This section shows how to search a set of 9 films with (110) faces that contain phosphorus for an electron affinity of 4.45 eV, within 0.07 eV. The electron affinity of each candidate is calculated in turn with PBE in CP2K.

The following table gives the mean nearest-neighbour distance for every candidate. These values were obtained in earlier calculations.

```
candidate,crystal structure,film,mean nearest-neighbour distance (Å)
In2SbP(110),–,"8 Å, Sb at the surface",2.600
YPbPSe(110),P4/mmm,8.9 Å,2.850
BP(110),zinc blende,9.6 Å,1.932
In2AsP(110),–,"8 Å, As at the surface",2.566
InP(110),–,"8 Å, P at the surface",2.546
Ge6P2N4O3(110),–,"9 Å, P at the surface",1.853
In2PN(110),–,"8 Å, N at the surface",2.285
YPbPS(110),P4/mmm,5.8 Å,2.753
AlP(110),zinc blende,15.6 Å,2.364
```

To choose among the candidates, we can draw on earlier results for films with (110) faces that contain phosphorus. In these, crystals with a larger mean nearest-neighbour distance mostly have a smaller electron affinity. A first calculation is made for In2PN(110). The result is 4.54 eV. We are above the target, so we look for a larger mean nearest-neighbour distance. The choice falls on AlP(110), with 2.364 Å, which gives 4.44 eV. This crystal therefore meets the target of 4.45 eV, and the search is complete. It took two runs.